The question is which of 11 crystals of space group Pmn2_1 has a minimum direct gap of 1.2 eV, to within 0.1 eV. To answer it, we calculate the minimum direct gap candidate by candidate, using r2SCAN in the unnamed code.

From earlier calculations we already know the mean nearest-neighbour distance of each candidate. Here they are:

```
candidate  mean nearest-neighbour distance (Å)
Ag3PSe4                                  2.375
Li3TaO4                                  1.892
Ag3PS4                                   2.235
OsTeSe                                   2.524
ZnHgSe2                                  2.501
AlInAs2                                  2.495
Li3PS4                                   2.181
GaAlP2                                   2.364
GaInN2                                   1.991
ZnAg2SiS4                                2.254
Ga2AsP                                   2.382
```

Earlier results tell us something useful about crystals of space group Pmn2_1: when the mean nearest-neighbour distance is larger, the minimum direct gap is mostly smaller. This guides which candidate we pick. Our first candidate, GaAlP2, gives 1.8 eV. The value is above the target. We move to a larger mean nearest-neighbour distance and pick AlInAs2, with 2.495 Å, which gives 1.1 eV. This crystal matches the target of 1.2 eV, so we are done after two runs.